Which of 16 crystals that contain tantalum has a density of 8.10 g/cm³, within 0.10 g/cm³? Candidates are calculated one at a time, using r2SCAN+D3(BJ) in VASP 6.6.1.

The table below gives the known mean atomic mass of each candidate.

```
candidate,mean atomic mass (u)
TaNbW2Se7S (Pm),102.20
TaWS4 (P-6m2),82.17
TaInSe2S2 (Pm),86.31
TaNbMo2S8 (P-6m2),60.19
ZrTaSe4 (P-3m1),98.01
TaNbW2Se8 (Pmm2),106.11
ZrTaW2SeS7 (Pm),78.60
TaPt2Te3Se3 (P3m1),132.31
TaWSe3S (P3m1),105.63
TaPt2SnS8 (P2/m),78.86
Hf3Ta2Te2Se8 (P3m1),118.96
TaW3Se3S5 (Cm),94.14
TaW3TeS7 (Cm),90.37
ZrTaSnSe6 (P3m1),96.08
YTaSe6 (Pm),92.96
TaWS4 (P-3m1),82.17
```

Earlier results cover crystals that contain tantalum. In these, the density is mostly higher where the mean atomic mass is higher. The search uses this as a guide.

First up: TaPt2SnS8, with a calculated density of 6.43 g/cm³.

This undershoots. The search turns to TaNbW2Se8, whose mean atomic mass is higher at 106.11 u. The result is 8.27 g/cm³.

Fitting a straight line to the last two points gives a mean atomic mass of about 103.59 u. TaNbW2Se7S, at 102.20 u, is the nearest match left. It yields 8.08 g/cm³.

This is the crystal sought. The search ends after three runs.